The strain along [001] under uniaxial stress is varied until the calculated volume per atom of SiO2 (P4_2/mnm) comes within 0.004 Å³ of 8.093 Å³. All runs use MACE-MPA-0 in MACE. The setting can take only the values -1, 0, +1 and +2 %, and no others are available for calculation.

The initial run is made at 0 % and gives 8.122 Å³.
At this stage the result was too high. It is known that stretching a crystal usually gives it more volume. Accordingly, the search moved to −1 %, where the calculated value was 8.095 Å³.
As this is within the tolerance of the target value, no further runs were made. The search required two runs.